This brief records a search for the pressure that brings the density of Cu3SbP (P-6m2) to 6.99 g/cm³, to within 0.04 g/cm³, using PBEsol as implemented in SIESTA 5.4.2. Results can be obtained at 0, 5, 10 and 15 GPa. Intermediate or additional settings are not available.

At 0 GPa, the initial calculation yields 6.16 g/cm³. At this stage the result is too low. It is known that pressure raises the density. The search therefore moves to 10 GPa, where the value is 6.77 g/cm³. The straight line through the previous two results meets the target at about 13.6 GPa. Taking the nearest available setting, 15 GPa, the value obtained is 7.01 g/cm³. The target is thereby reached within the tolerance, which ends the search after a total of three runs.